Calculations with MACE-MPA-0 in MACE determine the strain along [0001] under uniaxial stress at which the mean nearest-neighbour distance of MgO (P6_3/mmc) comes to 2.0146 Å, within 0.0005 Å. The accessible settings are limited to 0, +0.75, +1.5 and +2.25 %.

A first run at 0 % yields 2.0179 Å.

The first run used an extreme setting and gave a value that is too high, which leaves settings on one side only. The next is +0.75 %, giving 2.0145 Å.

The target 2.0146 Å is met within the tolerance, which ends the search after two runs.